This record addresses the following question: at which biaxial strain in the (0001) plane does the minimum direct gap of ZnS (R3m) reach 1.893 eV, within 0.007 eV? The answer is determined by calculations with PBE in VASP 6.6.1. The search is restricted to the computed settings, namely 0, +0.5, +1 and +1.5 %.

At 0 %, the initial calculation yields 2.034 eV.

The search began at the end of the range of settings. That result exceeded the target, which leaves settings in only one direction. Accordingly, +0.5 % followed, with a result of 2.004 eV.

Continuing in the same direction, the calculation at +1 % gives 1.949 eV.

From the last two points, a linear estimate puts the target at roughly +1.51 %. The nearest setting is +1.5 %, where the result is 1.895 eV.

With this result the target of 1.893 eV is met within the tolerance, and the search ends.